For Zr2Nb3CN4 (Immm), we searched for the biaxial strain in the (001) plane that brings the volume per atom to 11.449 Å³, allowing a deviation of 0.010 Å³, using MACE-MPA-0 as implemented in MACE 0.3.16. Runs are available at -3, -2, -1 and 0 % and at no other settings.

A first run at 0 % returns 11.630 Å³. The value so far is too high. Since stretching a crystal usually gives it more volume, the next run moved to -1 %, which gave 11.542 Å³. The linear estimate based on the last two runs is about -2.1 %. Running at -2 %, the nearest setting on offer, gives 11.455 Å³. This is close enough to 11.449 Å³ to satisfy the tolerance, and the search stops at this point.

The table below lists all of the runs described above, in the order in which they were carried out.

| strain (%) | volume per atom (Å³) |
|---|---|
| 0 | 11.630 |
| -1 | 11.542 |
| -2 | 11.455 |